My question here is simple: what biaxial strain in the (0001) plane brings the Fermi velocity of WP (WC type) to 7.462 ×10⁵ m/s, give or take 0.080 ×10⁵ m/s? To find out, I ran WC calculations in Quantum ESPRESSO. The settings available to me were limited to -3, -1.5, 0, +1.5 and +3 %.

I began with 0 %, which gives 6.813 ×10⁵ m/s.

The value is below the target. With only one point I cannot yet tell the direction, so my second run is at +3 %, giving 5.835 ×10⁵ m/s.

Drawing a straight line through the last two results, I expect the target near -2.0 %. I ran the closest available setting, -1.5 %, and got 7.213 ×10⁵ m/s.

The linear estimate from the last two runs is about -2.3 %. The nearest setting I can use is -3 %, which gives 7.511 ×10⁵ m/s.

Since this is within the tolerance, there was no need for another run.